In this example, runs with GFN1-xTB in tblite are made at different settings of strain along [11-20] under uniaxial stress until the density of WS2 (P6_3/mmc) lies within 0.010 g/cm³ of 7.910 g/cm³. Runs can be carried out at -2.4, -1.2, 0, +1.2 and +2.4 %, and at no other setting.

We begin at 0 %, which yields 8.037 g/cm³.
So far the value is too high. It is known that stretching a crystal usually lowers its density. The search therefore moves to +2.4 %, with the result 7.913 g/cm³.
Since this value is within the tolerance, no further run is needed. In total, the search took two runs.